Target volume per atom for WMoSi4 (P4/mmm): search over strain along [110] under uniaxial stress

At which strain along [110] under uniaxial stress does the volume per atom of WMoSi4 (P4/mmm) reach 13.377 Å³, within 0.020 Å³? We answer this with PBEsol calculations in VASP. Calculations can be done at -1, 0, +1 and +2 % only, which sets the resolution of the answer.

A first run at +1 % yields 13.429 Å³. The current result is too high, and stretching a crystal usually gives it more volume. The search accordingly continues with -1 % and obtains 13.233 Å³. From the last two runs, a linear estimate gives +0.5 %. At 0 %, the closest available setting, the result is 13.331 Å³. Neither 0 % nor +1 % meets the tolerance, although the target of 13.377 Å³ lies between their results and the two settings are neighbours. The closest result is 13.331 Å³, from 0 %. Drawing a straight line between both results gives about +0.5 % for the target.